The aim is to find the strain along [1-100] under uniaxial stress at which AlInO3 (R32) has a minimum direct gap of 2.747 eV, to within 0.008 eV. Calculations use PBEsol+D3(BJ) in GPAW. Before these calculations, all structures had been relaxed with PBEsol. Runs are possible only at 0, +0.75, +1.5 and +2.25 %.

The first run, at 0 %, gives 2.800 eV.

The search started at an end of the range. That result is too high. The remaining settings all lie on one side. We run +1.5 % next and obtain 2.699 eV.

A linear estimate from the last two runs puts the target near +0.79 %. We run at +0.75 %, the closest setting, and get 2.752 eV.

This value is within the tolerance of the target. The search took three runs in total.